The question is at which shear strain between [001] and [100] the mean nearest-neighbour distance of Mn4AlInB4 (Cmmm) reaches 2.031 Å, within 0.001 Å. I answered it with PET-OMat-S calculations in UPET. We can only run at 0, +0.75, +1.5 and +2.25 %, which means the closest match among those is the best we can report.

I started at 0 % and got 2.039 Å. That first value was too high, and because it came from the setting at the edge of the range, there's just one direction left to try. +0.75 % came next and gave 2.036 Å. A straight line through the last two runs hits the target at about +2.00 %. The nearest setting available is +2.25 %, which gives 2.031 Å. That's within the tolerance, so the search is done.